**Identification of a crystal with a target Debye temperature among crystals that contain tellurium**

Which of the 11 crystals that contain tellurium has a Debye temperature of 265 K? A result within 5 K is accepted, and the Debye temperature is obtained for each candidate separately from MACE-MPA-0 calculations in MACE. For each candidate, the mean nearest-neighbour distance has been calculated previously. These values are collected in the table.

```
candidate	mean nearest-neighbour distance (Å)
Na2TeO3 (P-3)	2.082
LiMn2InTe4 (I-42m)	2.765
Cd3Te2S (I-4m2)	2.741
CuRh2Te4 (spinel)	2.602
BaSnTeO2 (P4/mmm)	2.579
Na2TeO4 (Cmcm)	1.984
Mg2Zn2TeSe3 (R3m)	2.567
AlGaIn6Te7S (Cm)	2.811
PdPt3Te7Se (P1)	2.710
CrCoTeSe (P3m1)	2.599
CdCu2GeTe4 (Ama2)	2.623
```

For crystals that contain tellurium, earlier results indicate that the Debye temperature is mostly lower where the mean nearest-neighbour distance is larger. This trend is used in choosing the next candidate. CrCoTeSe is calculated first. The result is 242 K. The value lies below the target. A candidate with a smaller mean nearest-neighbour distance is therefore needed, and Mg2Zn2TeSe3, with 2.567 Å, is calculated, giving 233 K. For Mg2Zn2TeSe3, the value departs from the target instead of approaching it, which shows that the mean nearest-neighbour distance is not the only factor. The search goes on. Since the result falls short of the target, the next candidate should have a smaller mean nearest-neighbour distance. Na2TeO3 is chosen (2.082 Å), and 268 K is obtained. This crystal is therefore the one sought, and the search is ended.